### A crystal of the required band gap among crystals of space group Cm that contain sulfur

Using PBE in CP2K, we calculated the band gap of one candidate at a time, looking among 11 crystals of space group Cm that contain sulfur for a value of 0.397 eV within 0.050 eV. We took the crystal structures as previously relaxed with PBEsol.

The mean atomic mass of each candidate was already known and was listed in the table below.

| candidate | mean atomic mass (u) |
|---|---|
| Zn5CdSe3S3 | 64 |
| Cd6TeSe2S3 | 88 |
| Hg2SeS | 128 |
| AlGaS3 | 39 |
| Cd4Te2SeS | 102 |
| Sn4Te3S5 | 85 |
| Ge3Te2S | 84 |
| ZrSn3Se2S6 | 66 |
| Al2Ga2Se5S | 62 |
| HfSn3Se2S6 | 74 |
| Ge5Te2Se2S | 81 |

For crystals of space group Cm that contain sulfur, earlier results indicated that a higher mean atomic mass mostly went with a smaller band gap. We used this to choose among the candidates.

The first candidate was AlGaS3, whose band gap came out as 1.332 eV. The last value exceeded the target, so Ge3Te2S, with its higher mean atomic mass of 84 u, was calculated next, giving 0.482 eV. The linear estimate from the last two runs was a mean atomic mass of about 88 u. Among the crystals left, Cd6TeSe2S3, at 88 u, was nearest, and its calculation gave 0.431 eV. The value was close enough to 0.397 eV, and the search stopped with this crystal.